# Determination of the biaxial strain in the (10-10) plane at which CdSe (wurtzite) reaches a specified density

The aim is to determine the biaxial strain in the (10-10) plane for which CdSe (wurtzite) attains a density of 5.28 g/cm³, within a tolerance of 0.01 g/cm³. The calculations are carried out in UPET with PET-OMat-S. Calculations are available only at the following settings: -2, -1, 0, +1 and +2 %.

Starting at +2 %, the value obtained is 5.21 g/cm³. So far the result is too low. It is known that stretching a crystal usually lowers its density. The search therefore moves to 0 %, which yields 5.32 g/cm³. From the last two runs, a linear estimate puts the target at about +0.7 %. Of the settings available, +1 % lies closest, and there the result is 5.26 g/cm³. The search ends without a setting that satisfies the tolerance. The results for 0 % and +1 %, which are adjacent among the available settings, bracket the target of 5.28 g/cm³, yet both fall outside the tolerance. The nearest result is 5.26 g/cm³, at +1 %. A straight line between the two points meets the target at approximately +0.7 %.